**Screening films that contain carbon for a target electron affinity**

The question is which of 16 films that contain carbon has an electron affinity of 1.71 eV, within 0.10 eV. The electron affinity is calculated for one candidate at a time with PBE in Quantum ESPRESSO 7.5.

Listed below is the band gap of every candidate, as obtained in earlier calculations.

```
candidate        crystal structure              film  band gap (eV)
GePb3C2(11-20)                P3m1             4.0 Å            0.5
GeC(10-10)                wurtzite  14.1 Å, H-capped            2.5
LiBC(11-20)               P6_3/mmc             4.1 Å            0.3
SiPbC2(11-20)               P6_3mc             6.8 Å            0.5
Al2CS(11-20)                  P3m1             6.9 Å            1.5
CaCN2(11-20)                  R-3m             7.4 Å            3.0
LiBC5(010)                    Amm2            11.5 Å            0.3
TiSi3C4(11-20)                P3m1             7.8 Å            0.8
VTlC2(11-20)                   R3m             3.5 Å            0.3
Si3Pb2C5(100)                   C2            15.0 Å            0.9
Si4GeC(010)                     Cm             3.6 Å            0.9
Al2Ga2C3(11-20)               R-3m             8.4 Å            0.9
SiSn2C(11-20)                 P3m1             3.9 Å            0.4
SnC(11-20)                wurtzite   3.6 Å, H-capped            3.7
Si2GeC(11-20)                 P3m1             8.7 Å            0.0
CaMgC4(010)                     Cm             3.7 Å            3.2
```

The choice draws on earlier results for films that contain carbon: those with a larger band gap mostly show a smaller electron affinity.

A first calculation, for GePb3C2(11-20), yields an electron affinity of 4.14 eV. Too high. Next comes SnC(11-20), whose band gap is larger, at 3.7 eV, and its result is 1.78 eV. After two runs, SnC(11-20) reaches 1.78 eV and so meets the target of 1.71 eV.